We want to find the share of Sb replaced by As at which Sb (R-3m) has a lattice parameter a of 4.36 Å, with a tolerance of 0.03 Å. To do this, we run PBE calculations in VASP 6.6.1 at several settings. Keep in mind that the search is limited to the settings 0, 25, 50, 75 and 100 %, because runs can only be carried out at these.

We begin at 100 % and obtain 3.82 Å. With the starting setting at one extreme and its result too low, the remaining options all lay in one direction. Following that direction, 50 % was run next and gave 4.11 Å. From a linear estimate based on the last two runs, about 7 % should reach the target. The closest setting available is 0 %, giving 4.37 Å. This meets the target within the tolerance, and the search stops here. All together, three runs were made.